Goal: among 11 crystals of space group I-42m, find one whose formation energy is -3.07 eV/atom within 0.10 eV/atom. Method: MACE-MPA-0 calculations in MACE 0.3.16, one candidate after another.

Each candidate's mean nearest-neighbour distance is known from earlier calculations. The values are:

| candidate | mean nearest-neighbour distance (Å) |
|---|---|
| CdCu2SiTe4 | 2.6258 |
| GaCu2BS4 | 2.0884 |
| BaZrAl2O6 | 2.0432 |
| SrCaPb2Se6 | 2.7659 |
| BaCaTa2O6 | 2.1746 |
| LaScAl2O6 | 1.9898 |
| MnAg2SnS4 | 2.4571 |
| RbScTa2O6 | 2.1345 |
| LaSc2BiO6 | 2.1619 |
| Zn2AlAgTe4 | 2.6851 |
| ZnCd3S4 | 2.4466 |

To decide which candidate to try, we use what is known about crystals of space group I-42m. Earlier results show that those with a larger mean nearest-neighbour distance mostly have a higher formation energy.

Candidate 1 is SrCaPb2Se6, with a calculated formation energy of -0.83 eV/atom. Too high. Following the rule of thumb, we pick BaCaTa2O6, with a smaller mean nearest-neighbour distance of 2.1746 Å. The result is -2.95 eV/atom. Linear estimate from the last two results: mean nearest-neighbour distance about 2.1411 Å. The nearest remaining candidate, RbScTa2O6 at 2.1345 Å, gives -2.67 eV/atom. The result for RbScTa2O6 moved away from the target, against the rule of thumb. So the mean nearest-neighbour distance does not decide everything. The search continues. To lower the result, we choose a smaller mean nearest-neighbour distance. The candidate BaZrAl2O6 (2.0432 Å) gives -3.00 eV/atom. The result lies within the tolerance around the target, which makes this crystal the answer to the search.